Among 10 crystals that contain lead, we search for a density of states near the Fermi level of 0.15 states/eV per atom, with a tolerance of 0.02 states/eV per atom. The density of states near the Fermi level is calculated for one candidate after another, with rSCAN in GPAW 26.7.0. Before these calculations, the structures had been relaxed with a different method, r2SCAN.

For each candidate, the mean atomic mass is known in advance. The values are listed here.

```
candidate	structure	mean atomic mass (u)
Si5Sn2Pb	Cmm2	73
ZrTaPb2O6	P4/mmm	78
GaGePbH	P3m1	88
Si3Sn2Pb3	Cm	118
Ge4SnPb	P3m1	103
BaAlPb	P-6m2	124
PbC5	P3m1	45
SiPb3	P-4m2	162
Na2SnPbO4	P-6m2	54
SiGe2Pb	P-4m2	95
```

For crystals that contain lead, earlier results show that the mean atomic mass and the density of states near the Fermi level mostly rise together. So a higher mean atomic mass points to a higher density of states near the Fermi level. I chose candidates with this in mind. First we calculate SiPb3. It gives 0.22 states/eV per atom. The result is above the target. The next candidate should have a lower mean atomic mass. We choose BaAlPb, at 124 u. It gives 0.49 states/eV per atom. The result for BaAlPb moved away from the target. This goes against the rule of thumb. So mean atomic mass is not all that counts. We continue the search. Since the result is too high, we look for a lower mean atomic mass. PbC5 has 45 u. Its result is 0.15 states/eV per atom. That matches the target of 0.15 states/eV per atom within the tolerance. The search ends with this crystal.